## Which biaxial strain in the (001) plane yields the wanted mean nearest-neighbour distance in Al2CoRu (P4/mmm)

Which biaxial strain in the (001) plane gives Al2CoRu (P4/mmm) a mean nearest-neighbour distance of 2.525 Å? A deviation of up to 0.001 Å is accepted. The mean nearest-neighbour distance is calculated with SevenNet-l3i5 in SevenNet. Runs are possible only at -2.4, -1.6, -0.8 and 0 %.

The first run, at 0 %, gives 2.533 Å.

The result is too high, and stretching a crystal usually moves its atoms apart. So -0.8 % is the next setting. It yields 2.525 Å. So -0.8 % is the answer. It gives 2.525 Å, within tolerance.